We want the biaxial strain in the (001) plane that brings the minimum direct gap of Sr2HfSnO6 (C2/m) to 3.429 eV, with a tolerance of 0.020 eV. To find it, we run calculations with PBE in SIESTA at several settings. For this exercise, a calculation can be done at -1, 0, +1 and +2 %, but not in between or beyond these values.

At 0 %, the first calculation gives 3.564 eV. That is too high. From one run we cannot tell which way to go, so we try +1 % next. It gives 3.438 eV. This meets the target of 3.429 eV within the tolerance, which took two runs in all.